The target is a band gap of 2.99 eV, with a tolerance of 0.10 eV. We compute candidates from 9 crystals of space group R3 one after the other, using optPBE-vdW in VASP.

For each candidate, the volume per atom is known from earlier calculations. The table lists these values.

```
candidate  volume per atom (Å³)
Zr3SeS5                    24.1
Mg2GeSnO6                  10.9
Hf3SeS5                    23.7
SiBPN4                     12.0
Sn3TeSe5                   28.9
SnPb3O6                    17.2
Nb3SeS5                    20.6
Ti3SeS5                    20.5
Sn3SeS5                    24.9
```

Among crystals of space group R3, a larger volume per atom has mostly gone together with a smaller band gap in earlier results, and the search makes use of this.

We begin with Zr3SeS5 and find 0.88 eV. Since the result is too low, we go to a smaller volume per atom: SnPb3O6, at 17.2 Å³, gives 1.55 eV. Too low. Next comes Mg2GeSnO6, with a smaller volume per atom of 10.9 Å³. We obtain 2.99 eV. That is within the tolerance, so the search has found its crystal.